The question here is at which biaxial strain in the (001) plane the maximum zone-centre phonon frequency without LO shift of BP (zinc blende) reaches 842.96 cm⁻¹, within 3.00 cm⁻¹. We answer it with PBEsol calculations in GPAW. Runs can be done at -2.4, -1.2, 0, +1.2 and +2.4 %, but not at any setting in between or beyond.

At 0 %, the first result is 812.00 cm⁻¹. Since the result is too low and the direction is not yet known, we make a second run at −1.2 %. The result is 827.11 cm⁻¹. Drawing a straight line through the last two points puts the target near −2.5 %, so we run at −2.4 %, the closest setting available, and get 842.23 cm⁻¹. That meets the target of 842.96 cm⁻¹. The search is complete after three runs.